At which pressure does Ta2O5 (Cmmm) reach a lattice parameter c of 3.8553 Å, within 0.0020 Å? Runs with PBEsol in GPAW answer this. The available settings are 0, 2.5, 5 and 7.5 GPa, and no others can be run.

First run at 0 GPa gives 3.8681 Å.

As pressure usually shortens the lattice parameters, a value that is too high calls for a step toward 2.5 GPa. That run gives 3.8566 Å. That meets the target of 3.8553 Å within tolerance. Search closed after two runs.